# Finding the strain along a shortest lattice vector under uniaxial stress that gives InAgI2 (single layer) a chosen film height

In this example we want to find the strain along a shortest lattice vector under uniaxial stress at which the film height of InAgI2 (single layer) comes to 5.379 Å, within 0.006 Å. We answer this with calculations using PBE in Quantum ESPRESSO 7.5. Only -1.6, -0.8, 0, +0.8 and +1.6 % are available as settings for the runs, and any answer must be chosen from among them.

The first run is made at 0 % and gives a value of 5.423 Å. That lies above the target, and one run alone cannot tell us the direction. A second run at -0.8 % gives 5.448 Å. A linear estimate from the last two runs points to roughly +1.41 %. The nearest setting we can use is +1.6 %, which gives 5.361 Å. If we draw a straight line through the two most recent results, it meets the target near +1.10 %. We therefore run at +0.8 %, the closest available setting, and get 5.391 Å. Since +0.8 % and +1.6 % are neighbours and the target 5.379 Å lies between their results, there is nothing left to try, and neither result is close enough. The best we can offer is +0.8 %, with 5.391 Å. A straight line through the two results reaches the target at roughly +1.12 %.